The aim is to identify, among 12 crystals that contain zirconium, a crystal whose elastic constant C11 is 320 GPa to within 6 GPa. Candidates are calculated one after another with SevenNet-l3i5 using SevenNet.

The volume per atom of each candidate is known from earlier calculations and is listed below.

```
candidate            volume per atom (Å³)
ZrMo3CN3 (P3m1)                    10.798
BaZrAl2O6 (P4/mmm)                 10.767
ZrTi2Nb3N6 (P3m1)                  10.772
Mg2ZrHfSi2 (P-3m1)                 18.192
ZrO2 (P4_2/nmc)                    11.745
ZrW3C4 (R-3m)                      11.067
Zr3Si3N8 (R3)                      11.913
Zr2RuN3 (P-3m1)                    11.917
ZrMoN2 (P-6)                       11.868
Ba2SrZr3O9 (P4/mmm)                15.199
Ba3ZrSn2O9 (P-3m1)                 14.892
Zr3WMo2N6 (P3m1)                   11.331
```

Earlier results for crystals that contain zirconium show that those with a larger volume per atom mostly have a lower elastic constant C11. This guides the choice of the next candidate.

The first calculation, for Ba2SrZr3O9, yields 297 GPa. Since the result is below target, Zr2RuN3 is chosen for its smaller volume per atom of 11.917 Å³. It gives 315 GPa. With this result the target of 320 GPa is met within the tolerance, and this crystal is therefore the answer.